The task: find, among 9 crystals that contain silicon, a crystal whose maximum atomic spin moment is 3.259 μB, within 0.100 μB. Each candidate gets its own r2SCAN+rVV10 calculation in the unnamed code. The next table collects the volume per atom for each candidate, as found in earlier calculations.

| candidate | structure | volume per atom (Å³) |
|---|---|---|
| TiZn2Ni2SiO8 | Imm2 | 9.91 |
| Cr2SiGeS6 | R3 | 19.19 |
| Cr2SiGeTe6 | R3 | 28.14 |
| Cu4SiGeSn2O12 | R3 | 9.94 |
| Cr2SiGeSe6 | R3 | 22.29 |
| BaEuSi4 | P-3m1 | 22.95 |
| CrSiTe3 | R-3 | 27.93 |
| PrNi2Si2 | I4/mmm | 15.43 |
| TiSi3SnC3 | P3m1 | 13.86 |

Earlier results on crystals that contain silicon point to a trend: where the volume per atom is larger, the maximum atomic spin moment is mostly larger. This trend guides the choice.

We begin the search with TiSi3SnC3 and obtain 0.085 μB. Since the value lies below the target, we move to a larger volume per atom and take CrSiTe3, at 27.93 Å³. It yields 3.200 μB. CrSiTe3 gives 3.200 μB, which meets the target of 3.259 μB.